Finding a crystal of the required effective electron mass among crystals that contain germanium

We are looking for a crystal with an effective electron mass of 0.105 mₑ, give or take 0.010 mₑ, among 9 crystals that contain germanium. Each candidate is calculated in turn with AM05, using Quantum ESPRESSO 7.5.

Values of band gap already calculated for the candidates:

```
candidate                   band gap (eV)
CsGeI3 (cubic perovskite)            0.40
CsGeCl3 (cubic perovskite)           0.77
CsGeBr3 (cubic perovskite)           0.48
Sc2HfGeO7 (Cm)                       4.42
Si5GeN8 (F-43m)                      3.39
HfGeO4 (P-42_1m)                     2.50
Mg2GeO4 (spinel)                     3.18
GeSiC2 (P-4m2)                       1.38
BaGeO3 (Amm2)                        1.11
```

Earlier results for crystals that contain germanium show that those with a larger band gap mostly have a larger effective electron mass, which guides the choice here. First up is BaGeO3, which gives 0.248 mₑ. Above target, hence a candidate with a smaller band gap: CsGeCl3, with 0.77 eV, giving 0.156 mₑ. On a straight line through the last two results, the target would lie at a band gap of roughly 0.58 eV. Among the remaining candidates CsGeBr3 comes closest, with 0.48 eV. It gives 0.102 mₑ. CsGeBr3 meets the target with 0.102 mₑ, after three runs in all.